Which of 12 crystals of space group I-42d has a band gap of 2.278 eV, within 0.100 eV? We calculate the band gap one candidate at a time with GLLB-SC in GPAW 26.7.0. All crystal structures had been relaxed with HSE06 before these calculations. The mean atomic mass of each candidate is already known:

```
candidate  mean atomic mass (u)
GaCuTe2                    97.1
CdZnS2                     60.5
GaCuSe2                    72.8
MgGeAs2                    61.7
AlCuTe2                    86.4
SnSe2                      92.2
CdSiSb2                    96.0
GeS2                       45.6
AlCuS2                     38.7
CuBSe2                     58.1
MgPbP2                     73.4
ZnSiP2                     38.9
```

Earlier results for crystals of space group I-42d show that a higher mean atomic mass mostly goes with a smaller band gap. This guides the choice.

The first candidate is CdSiSb2. Its band gap comes out as 0.613 eV. Too low. Next is MgGeAs2, whose mean atomic mass is lower, at 61.7 u. The result is 1.630 eV. A line through the last two points suggests a mean atomic mass of roughly 39.8 u. Among those left, ZnSiP2 is closest at 38.9 u and gives 2.276 eV. This crystal fits, and the search is done after three runs.